The task: find the share of Se replaced by S that gives Bi2TeSe2 (R-3m) a lattice parameter b of 4.239 Å, within 0.004 Å. We use r2SCAN+D3(BJ) in VASP. Only the settings 0, 33.3, 66.7, 83.3 and 100 % are available for a run, and the search stays within them.

A first run at 33.3 % returns 4.209 Å. The result lies below the target, and one run leaves the direction open. We therefore calculate at 66.7 % and find 4.182 Å.

Since the value moves away from the target, the search continues on the other side at 0 % and finds 4.238 Å. This lies within the tolerance, so the search stops after three runs.